This section looks for an elastic constant C33 of 302 GPa, within 10 GPa, among 11 crystals of space group I-4m2. We compute the elastic constant C33 of each candidate separately, with PET-OMat-S in UPET 0.3.1. For each candidate, the mean nearest-neighbour distance is known from earlier work. The table collects these results.

```
candidate	mean nearest-neighbour distance (Å)
ZrSi2C3	1.964
In2TlP3	2.594
NbCoNiSi2	2.353
AlIn2P3	2.485
AlIn2Sb3	2.792
Li2FeCuO4	1.992
MnFeCo2	2.475
NaFeNiAs2	2.494
Ti2W2CN	2.042
AlIn2As3	2.587
Li2CoCuO4	1.948
```

The choice follows a trend seen in earlier results for crystals of space group I-4m2. Those with a larger mean nearest-neighbour distance mostly have a lower elastic constant C33.

First comes AlIn2P3. Its result is 96 GPa. The result is too low. We turn to a smaller mean nearest-neighbour distance and choose ZrSi2C3 (1.964 Å). It yields 297 GPa. This is the crystal that was looked for. The search took two runs.